## Zn3CdS4 (Pm): adjusting the biaxial strain in the (100) plane to obtain a set mean nearest-neighbour distance

For Zn3CdS4 (Pm), the biaxial strain in the (100) plane was varied to bring the mean nearest-neighbour distance to 2.326 Å, within 0.001 Å. Each run was a PBEsol calculation in GPAW. For this question, the available settings were -2.4, -1.6, -0.8 and 0 %, and each run used one of these values.

A first run was made at 0 %. It gave 2.339 Å.

At this point the value was too high. From physics, stretching a crystal usually moves its atoms apart. Following this, -1.6 % was run next and gave 2.326 Å. This result was close enough to the target of 2.326 Å, and the search was stopped after two runs.